**Crystals that contain sodium: which one has the wanted minimum direct gap**

The question is which of 9 crystals that contain sodium has a minimum direct gap of 9.3 eV, within 0.3 eV. The minimum direct gap is calculated with DD-r2SCANH in VASP 6.6.1, one candidate at a time. Geometries were taken from a PBEsol relaxation done beforehand.

For every candidate, the mean atomic mass is already available. The list follows.

| candidate | mean atomic mass (u) |
|---|---|
| NaTaO2 (P6_3/mmc) | 59.0 |
| Na2InH4ClO4 (P4/nmm) | 22.0 |
| Na2ScH4ClO4 (P4/nmm) | 16.2 |
| NaTaO3 (cubic perovskite) | 50.4 |
| Na2AlH4ClO4 (P4/nmm) | 14.7 |
| Na2BH4ClO4 (P4/nmm) | 13.4 |
| Na2GaH4ClO4 (P4/nmm) | 18.3 |
| NaHS (Pmc2_1) | 18.7 |
| NaAl2AgTe4 (I-4) | 86.9 |

The choice of candidate relies on earlier results for crystals that contain sodium. In those results, the minimum direct gap is mostly smaller where the mean atomic mass is higher. The first candidate is NaTaO2. Its minimum direct gap comes out as 2.7 eV. This is too low. So a crystal with a lower mean atomic mass is next: Na2BH4ClO4, with 13.4 u. It gives 9.3 eV. This crystal meets the target. No further candidates were checked.